The search covers 10 point defects in crystals that contain nitrogen for a maximum gap near the Fermi level of 1.00 eV ± 0.20 eV. Each candidate is calculated separately with r2SCANh in the unnamed code. Earlier calculations give the change in volume per atom for each candidate:

\begin{tabular}{lrrr}
\hline
candidate & crystal structure & defect & change in volume (\%) \\
\hline
Si3N4 & P6\_3/m & 8.33\% Nb & 3.883 \\
Ca2NiN2 & I4/mmm & O-doped, cell of 30 atoms & -0.650 \\
ScN & rock salt & Y-doped, cell of 54 atoms & 1.116 \\
Zn2PN3 & Cmc2\_1 & 25\% Sb & 5.759 \\
Al6C3N2 & R-3m & Ga-doped, cell of 44 atoms & 0.313 \\
TaNO & C2/m & Pb-doped, cell of 48 atoms & 1.666 \\
InN & wurtzite & Na-doped, cell of 48 atoms & 0.769 \\
AlN & wurtzite & Br-doped, cell of 72 atoms & 2.818 \\
Si2N2O & Cmc2\_1 & W-doped, cell of 60 atoms & 1.602 \\
AgBC4N4 & P-43m & P-doped, cell of 40 atoms & 0.686 \\
\hline
\end{tabular}

For point defects in crystals that contain nitrogen, earlier results link a larger change in volume per atom to a larger maximum gap near the Fermi level in most cases. This trend guides which candidate comes next.

Candidate one, Na-doped InN, yields 0.42 eV. To raise the value, W-doped Si2N2O (change in volume per atom 1.602 %, so larger) is tried: 2.65 eV. Estimating linearly, the target corresponds to a change in volume per atom of about 0.986 %. Y-doped ScN, at 1.116 %, is run next and gives 0.92 eV. The target is met within the tolerance, and this crystal ends the search.